Which of these 13 crystals that contain calcium has a maximum zone-centre phonon frequency without LO shift of 315 cm⁻¹, within 20 cm⁻¹? The maximum zone-centre phonon frequency without LO shift is calculated for one candidate at a time with AM05 in SIESTA.

Here is the volume per atom of each candidate, from earlier calculations.

| candidate | structure | volume per atom (Å³) |
|---|---|---|
| Ca3In2 | P4/mbm | 30.968 |
| NaCaLaCl6 | P312 | 28.216 |
| CaAl2 | I4/mmm | 21.444 |
| KCaZrBiO6 | F-43m | 14.344 |
| KCaZrTaO6 | F-43m | 13.244 |
| Ca3BiCl3 | Pm-3m | 30.262 |
| CaSn2PbO6 | P4/mmm | 13.585 |
| RbCaIBr2 | Pmma | 38.788 |
| CaCuP | P6_3/mmc | 18.079 |
| CaCuSb | P6_3/mmc | 22.801 |
| Ca3ZnF8 | Cmmm | 12.758 |
| CaF2 | fluorite | 13.449 |
| CaClF | P4/nmm | 17.108 |

Among crystals that contain calcium, a larger volume per atom has mostly gone with a lower maximum zone-centre phonon frequency without LO shift in earlier results. That guides the choice here.

For CaAl2, the first candidate, the calculation gives 274 cm⁻¹. The result is too low. We move to CaCuP, whose volume per atom is smaller at 18.079 Å³, and get 316 cm⁻¹. This is the one. No further candidates are needed.